Goal for NaLiAl2O4 (Pc): find the biaxial strain in the (100) plane at which its band gap reaches 3.862 eV, within 0.020 eV. We calculate this with PBE in VASP. The available settings are limited to -2, -1, 0, +1 and +2 %, and the answer must be sought among these.

The first run, at 0 %, gives 4.067 eV. Above target. A second run at +1 % should show the direction. It gives 3.966 eV.

A straight line through the last two runs hits the target at about +2.0 %. The nearest available setting is +2 %, which gives 3.861 eV. This falls within the tolerance of the target, and the search ends after three runs.

All runs so far, in the order we ran them:

```
strain (%)  band gap (eV)
0                   4.067
1                   3.966
2                   3.861
```